Screening point defects in crystals that contain gallium for a given change in volume per atom

Using PBE+D3(BJ) in VASP 6.6.1, we calculate the change in volume per atom of 9 point defects in crystals that contain gallium one by one until a value of -3.561 %, within 0.100 %, is found.

Values of distance to the site's neighbours for all candidates, known from earlier calculations, are collected in the table below.

| candidate | crystal structure | defect | mean distance to neighbours (Å) |
|---|---|---|---|
| Ga2In2Se3S | P3m1 | Br-doped, cell of 32 atoms | 2.7776 |
| GaCuI4 | C2/m | 16.7% Si | 2.8659 |
| GaB3P2N2 | Cm | Si-doped, cell of 32 atoms | 1.9320 |
| Ga2SeS | R3m | 7.14% Cd | 2.5635 |
| Ga3InSe2S2 | P3m1 | Pb-doped, cell of 32 atoms | 2.7511 |
| GaBPN | P-6m2 | O-doped, cell of 36 atoms | 1.9149 |
| Ga2In2TeSe3 | P3m1 | Cl-doped, cell of 32 atoms | 2.7210 |
| Ga3InTeSe3 | P3m1 | Br-doped, −0.75% biaxial strain in the (0001) plane, cell of 32 atoms | 2.6604 |
| Ga4SeS3 | P3m1 | Br-doped, cell of 32 atoms | 2.6916 |

Earlier results for point defects in crystals that contain gallium show that those with a larger distance to the site's neighbours mostly have a larger change in volume per atom. This guides the choice of candidates. The first candidate is Br-doped Ga2In2Se3S, with a calculated change in volume per atom of 1.878 %. The value is too high. We therefore turn to O-doped GaBPN, whose distance to the site's neighbours is smaller at 1.9149 Å, and obtain -3.554 %. This crystal meets the target, and no further candidates are examined.